The aim is to find the strain along [11-20] under uniaxial stress at which Li2ZrN2 (P-3m1) has a minimum direct gap of 2.399 eV, to within 0.006 eV. Calculations were carried out with PBEsol in VASP 6.6.1. The available settings are limited to -1.5, 0, +1.5 and +3 %.

Starting at 0 %, the calculation returns 2.360 eV. The value is too low. To establish which way to move, a further run is made at -1.5 %, with the result 2.231 eV. As the previous step moved away from the target, the search turns to +1.5 %, on the opposite side. The result is 2.380 eV. The last step went in the right direction but not far enough, so the next run is at +3 %, which gives 2.395 eV. As this lies within the tolerance around the target value, 2.399 eV, the search stops here after four runs.

The following table gives all runs described above, in the order in which they were made.

```
strain (%),minimum direct gap (eV)
0,2.360
-1.5,2.231
1.5,2.380
3,2.395
```